The task was to find which of 10 films that contain fluorine had an ionisation energy of 11.211 eV, within 0.200 eV. The ionisation energy was calculated with PBE0@PBE in GPAW for one candidate at a time. The atomic positions and cell shapes came from an earlier relaxation with PBEsol.

From earlier calculations, the band gap of every candidate was already known. These values are listed below.

```
candidate       crystal structure                             film  band gap (eV)
Si3F(111)                       –  9 Å, H-capped, F at the surface           2.15
LiSbBr2F2(100)             Pmn2_1                            3.9 Å           4.84
Al4N3F3(100)                   C2                           12.2 Å           3.65
YF3(10-10)                  P-3m1                           13.6 Å          10.19
CaZnF4(010)                  Cmmm                            7.1 Å           8.10
SnF2(001)                P4_12_12                            6.1 Å           4.75
NaPF6(001)                  Fm-3m                            7.8 Å          10.31
NaMgF3(100)                  Pnma                           11.0 Å           8.88
RbSO2F(001)                P2_1/m                           13.6 Å           6.46
BaCaF4(11-20)                R-3m                            6.2 Å           7.95
```

Among films that contain fluorine, a larger band gap had mostly come with a higher ionisation energy in earlier results, so this trend was followed when picking candidates.

First, SnF2(001) was calculated, giving an ionisation energy of 6.745 eV. Since the result was below the target, I moved to a larger band gap and took NaPF6(001) (10.31 eV). This gave 11.819 eV. From a straight line through the last two results, the target corresponded to a band gap of about 9.64 eV. Among the candidates left, YF3(10-10) was nearest at 10.19 eV. Its result was 11.158 eV. This crystal was therefore the one sought, found after three runs.